Searching crystals that contain vanadium for a set density

Which of 12 crystals that contain vanadium had a density of 7.5 g/cm³, within 0.2 g/cm³? We calculated one candidate after another with PBE in GPAW 26.7.0. The table gives the mean atomic mass of each candidate, known in advance.

| candidate | mean atomic mass (u) |
|---|---|
| V6AlIn (Pm-3) | 55.9 |
| Zr2HfVS8 (P-4m2) | 55.7 |
| HfTaVC2 (R3m) | 86.9 |
| TiVCN (R3m) | 31.2 |
| VS (Pnma) | 41.5 |
| ScV2BrN2 (P-6m2) | 42.5 |
| VCo2Ge (Heusler) | 60.4 |
| VW3Si7Ge (I4mm) | 72.6 |
| Ti7V (P-6m2) | 48.3 |
| V4GaS8 (F-43m) | 40.8 |
| TaV3C4 (P-6m2) | 47.7 |
| ScNbVMo (Pm) | 71.2 |

In earlier results for crystals that contain vanadium, the density was mostly higher when the mean atomic mass was higher. The candidates were chosen with this in mind.

We started with VW3Si7Ge, which gave 8.8 g/cm³. Since the result was too high, we chose VCo2Ge, with a lower mean atomic mass of 60.4 u. It gave 8.3 g/cm³. From a straight line through the two latest results, the target lay near a mean atomic mass of 40.9 u. We took V4GaS8, at 40.8 u, and obtained 3.8 g/cm³. A linear estimate from the last two results gave a mean atomic mass of about 56.9 u. The closest remaining candidate was V6AlIn (55.9 u), which gave 6.3 g/cm³. The search closed after four runs without a result. Judged by the values obtained and the rule guiding the search, the mean atomic mass sought lay between 55.9 u and 60.4 u. None of the candidates not yet computed fell within those limits. The closest value was 8.3 g/cm³, for VCo2Ge.